Identifying a candidate with the required transverse speed of sound among crystals with the fcc structure

This section searches 9 crystals with the fcc structure for one with a transverse speed of sound of 1.80 km/s within 0.06 km/s. Each candidate's transverse speed of sound is calculated in turn with PET-OMat-S, using UPET. The mean nearest-neighbour distance of each candidate is known from earlier calculations and is listed below.

| candidate | mean nearest-neighbour distance (Å) |
|---|---|
| Ir | 2.74 |
| Hf | 3.16 |
| Rh | 2.71 |
| Cu | 2.55 |
| Pt | 2.81 |
| Pd | 2.79 |
| Fe | 2.44 |
| Al | 2.85 |
| Ca | 3.90 |

For crystals with the fcc structure, previous results indicate that the transverse speed of sound is mostly lower where the mean nearest-neighbour distance is larger, and the search makes use of this. Starting with Pt gives a transverse speed of sound of 1.49 km/s. The result lies below the target. The next choice, Rh, has a smaller mean nearest-neighbour distance of 2.71 Å and gives 3.41 km/s. A straight line through the two most recent results gives an estimated mean nearest-neighbour distance of 2.79 Å for the target. Pd, whose mean nearest-neighbour distance of 2.79 Å is the nearest available, gives 1.77 km/s. That matches the target of 1.80 km/s to within tolerance, so this crystal is the one sought, found after three runs.